Which of 12 crystals of space group R3 has a formation energy of -1.8535 eV/atom, to within 0.1000 eV/atom? We calculate the formation energy for one candidate at a time, using r2SCAN+D3(BJ) in the unnamed plane-wave code. The table below gives the mean atomic mass of each candidate, which is known in advance.

| candidate | mean atomic mass (u) |
|---|---|
| Mg2AsPSe6 | 62.83 |
| Zn2SiGeSe6 | 70.53 |
| YV3O6 | 33.77 |
| Hg6Se5S | 135.87 |
| Ti2AlCuO6 | 28.23 |
| Zr3SeS5 | 56.99 |
| Al3GaIn4O12 | 40.10 |
| Cd6Se5S | 91.78 |
| Na2Li2TaNb3O12 | 35.58 |
| Mg2TiSiO6 | 22.06 |
| Pt3Te5Se | 144.69 |
| In7As6P | 91.73 |

Earlier results give a useful hint here. For crystals of space group R3, a higher mean atomic mass mostly goes together with a higher formation energy, so we can use the mean atomic mass of each candidate to guide the choice.

For Mg2AsPSe6, our first candidate, the result is -0.6731 eV/atom. The value lies above the target, so the next candidate should have a lower mean atomic mass. We take Mg2TiSiO6, with 22.06 u, and obtain -3.1196 eV/atom. Joining the last two results by a straight line, we expect the target near a mean atomic mass of 43.16 u. The closest remaining candidate is Al3GaIn4O12, at 40.10 u, which yields -2.4139 eV/atom. A straight line through the last two results puts the target at a mean atomic mass of about 54.43 u. Of the candidates left, Zr3SeS5 comes nearest with 56.99 u, and it gives -1.8307 eV/atom. We have therefore found the crystal we were looking for, after four runs in total.